Using HSE06@PBE in GPAW 26.7.0, we search for the thickness of a hydrogen-capped film with (111) faces at which the ionisation energy of Si (diamond) lies within 0.006 eV of 5.043 eV. Before these calculations, the structures were relaxed with PBEsol, a different method. Only the settings 9.4, 12.6, 15.7 and 18.8 Å are open to calculation, so the search proceeds over this list alone.

Starting at 15.7 Å, we find 5.064 eV. This is too high, and a single run does not tell us which way to go, so we make a second run at 18.8 Å. It gives 5.041 eV. That is close enough to 5.043 eV to meet the tolerance, and the search is therefore finished.